At which biaxial strain in the (001) plane does the maximum zone-centre phonon frequency without LO shift of NaBr (rock salt) reach 136.1 cm⁻¹, within 2.0 cm⁻¹? We answer this with AM05 calculations in VASP. Our choice is restricted to -3.6, -2.4, -1.2 and 0 %, because these are the only settings at which a run can be done.

Our first calculation is at -3.6 %. It gives 165.1 cm⁻¹. The first run used a setting at one end of the range, and its value came out too high. That leaves only settings on one side, so the next run uses -1.2 %, which gives 137.3 cm⁻¹. This matches the target of 136.1 cm⁻¹ within the tolerance, so the search stops after two runs.